Here the goal is a density of 9.998 g/cm³ for ZrHfMo2N4 (Pmm2), within 0.030 g/cm³, and the setting to vary is biaxial strain in the (001) plane. All runs use PBEsol in VASP 6.6.1. The available runs are at -2, -1, 0, +1 and +2 %, and computing at any other setting was not possible.

First try: 0 %, which gives 10.115 g/cm³. The value so far is too high. Since stretching a crystal usually lowers its density, the next setting to try is +2 %, which gave 9.851 g/cm³. The last two results, joined by a straight line, hit the target at roughly +0.9 %. So next is +1 %, giving 9.981 g/cm³. Close enough: the result is within tolerance, and three runs were needed in total.